# Which biaxial strain in the (10-10) plane gives ZnS (wurtzite) the wanted density

The question is at which biaxial strain in the (10-10) plane the density of ZnS (wurtzite) reaches 4.131 g/cm³, within 0.005 g/cm³. I answered it with PBEsol calculations in VASP 6.6.1. Runs are possible only at -0.75, 0, +0.75 and +1.5 %.

The first setting is 0 %. The result is 4.203 g/cm³. The value so far is too high. Since stretching a crystal usually lowers its density, the next run was +0.75 %, which gave 4.166 g/cm³. A straight line through the last two runs reaches the target at about +1.46 %. The nearest available setting is +1.5 %, which gives 4.130 g/cm³. The result is within the tolerance. The search is finished after three runs.